The question here is which of 13 crystals of space group I-4 has an elastic constant C13 of 139.51 GPa, within 4.00 GPa. We calculate the elastic constant C13 one candidate at a time with r2SCAN in the unnamed code.

We start from what earlier calculations tell us about the volume per atom of each candidate:

```
candidate,volume per atom (Å³)
BeTeO4,14.821
Li2CdSiTe4,31.147
GaInAg2S4,23.042
BeSO4,11.633
BeSeO4,12.863
In5AsP4,26.278
In2CdSe4,29.392
Al5AsN4,12.243
Zn2SiSnP4,20.697
ZrHfGe2O8,10.404
BPO4,10.509
Cu2SiSnP4,19.314
ScSbO4,26.625
```

Earlier results for crystals of space group I-4 show that those with a larger volume per atom mostly have a lower elastic constant C13, and we use this to guide the choice.

Starting with Al5AsN4, the elastic constant C13 is 128.62 GPa. As the result falls short of the target, ZrHfGe2O8, with a smaller volume per atom of 10.404 Å³, is calculated next and gives 142.24 GPa. That matches the target of 139.51 GPa, and we can stop after two runs.